## Strain along [010] under uniaxial stress and the volume per atom of CsAlTeSe (Fmmm): locating a target value

The task is to find the strain along [010] under uniaxial stress at which CsAlTeSe (Fmmm) has a volume per atom of 34.22 Å³. A deviation of 0.04 Å³ is allowed. Each run is a calculation with optB88-vdW, done in CP2K. Calculations are available only at -1.5, 0, +1.5 and +3 %.

The first run is at 0 %. It gives 34.50 Å³. The value so far is too high. We know that stretching a crystal usually gives it more volume. So the next setting is -1.5 %, on the side this points to. It gives 34.24 Å³. That is within the tolerance, and no further run is needed.